# Searching among indium-doped crystals for a given change in volume per atom

Among 11 indium-doped crystals, we seek one whose change in volume per atom is 0.655 %, to within 0.070 %. Each candidate is calculated in turn with PBEsol, using Quantum ESPRESSO 7.5. We begin from the values of distance to the site's neighbours found in earlier calculations, which are given for each candidate in the table.

| candidate | crystal structure | defect | mean distance to neighbours (Å) |
|---|---|---|---|
| TiIrO4 | Cmmm | In-doped, cell of 24 atoms | 2.113 |
| WSi2 | Immm | In-doped, −0.5% biaxial strain in the (100) plane, cell of 27 atoms | 2.672 |
| MgZn2O3 | P3m1 | In-doped, cell of 36 atoms | 2.099 |
| MgCuO2 | P2_1/m | In-doped, cell of 32 atoms | 2.123 |
| SnC | P6_3mc | In-doped, cell of 32 atoms | 2.212 |
| Li2CdPb | Heusler | In-doped, cell of 32 atoms | 2.936 |
| AlP | zinc blende | In-doped, cell of 32 atoms | 2.514 |
| Ta6SiGe | Pm-3 | In-doped, cell of 32 atoms | 2.951 |
| HfSnO4 | Cmmm | In-doped, −0.8% biaxial strain in the (010) plane, cell of 24 atoms | 2.130 |
| Sr2HfTiO6 | I4/m | In-doped, cell of 40 atoms | 2.103 |
| Hf2GeO6 | C222 | In-doped, cell of 36 atoms | 2.013 |

Earlier results for indium-doped crystals show that those with a larger distance to the site's neighbours mostly have a smaller change in volume per atom. This guides the choice of the next candidate.

The first candidate is In-doped TiIrO4. Its change in volume per atom comes out as 2.275 %. Too high a value calls for a larger distance to the site's neighbours. The next candidate is In-doped Li2CdPb, at 2.936 Å, and it yields 0.614 %. This meets the requirement, and the search is complete after two runs.